## Identifying a crystal of specified Young's modulus among crystals that contain phosphorus

Calculations with PET-OMat-S, performed in UPET 0.3.1 for one candidate at a time, are used to find which of 9 crystals that contain phosphorus has a Young's modulus of 98.4 GPa to within 8.0 GPa. Earlier calculations provide the formation energy for every candidate, as given in the following table.

```json
[
  {"candidate": "Al5As3P2", "structure": "R3m", "formation energy (eV/atom)": -0.5305},
  {"candidate": "K4CdP2", "structure": "R-3m", "formation energy (eV/atom)": -0.3657},
  {"candidate": "AlIn5As3P3", "structure": "P3m1", "formation energy (eV/atom)": -0.2609},
  {"candidate": "Ga6Sb2AsP3", "structure": "P1", "formation energy (eV/atom)": -0.2765},
  {"candidate": "TaNbP2", "structure": "Fmm2", "formation energy (eV/atom)": -0.9556},
  {"candidate": "Al4SbAs2P", "structure": "R3m", "formation energy (eV/atom)": -0.3897},
  {"candidate": "GaBPN", "structure": "Pmn2_1", "formation energy (eV/atom)": -0.4253},
  {"candidate": "AlGaPN", "structure": "Pmn2_1", "formation energy (eV/atom)": -0.4614},
  {"candidate": "GaIn3P4", "structure": "Amm2", "formation energy (eV/atom)": -0.2584}
]
```

In earlier results for crystals that contain phosphorus, the crystals with a higher formation energy mostly have a lower Young's modulus. The search makes use of this.

The search begins with GaBPN, which gives 279.0 GPa. Since the result is too high, the search moves to a higher formation energy. The candidate GaIn3P4, whose formation energy is −0.2584 eV/atom, gives 84.2 GPa. A linear estimate from the last two results places the target near a formation energy of −0.2706 eV/atom. The nearest remaining candidate is Ga6Sb2AsP3, with −0.2765 eV/atom, which yields 96.3 GPa. This crystal therefore meets the target of 98.4 GPa, and the search concludes after three runs.